Calculations with AM05 in VASP are carried out at several settings of biaxial strain in the (0001) plane in order to determine where the density of states near the Fermi level of HfV2SiC2 (P3m1) reaches 0.68 states/eV per atom, within 0.01 states/eV per atom. The geometries were taken from an earlier relaxation carried out with PBE. The set of admissible settings is restricted to -3.6, -2.4, -1.2 and 0 %.

At 0 %, the starting point, the calculation returns 0.61 states/eV per atom.

With the first run placed at the limit of the range and its value below the target, the choice of direction is fixed. The workflow proceeds to -1.2 %, for which the result is 0.68 states/eV per atom.

As this lies within the tolerance, the search terminates here.